The aim is to determine the biaxial strain in the (0001) plane for which Al2GaN3 (P3m1) attains a density of 4.12 g/cm³, within a tolerance of 0.01 g/cm³. The calculations are carried out in the chgnet package with CHGNet 0.3.0. Calculations are available only at the following settings: 0, +1, +2 and +3 %.

At 0 %, the initial calculation yields 4.18 g/cm³. So far the result is too high. It is known that stretching a crystal usually lowers its density. The search therefore moves to +2 %, which yields 4.07 g/cm³. A linear estimate based on the last two results places the target near +1.1 %. The closest setting that can be used is +1 %, and it yields 4.12 g/cm³. The result is within the tolerance, so no further run is needed. In total, three runs were made.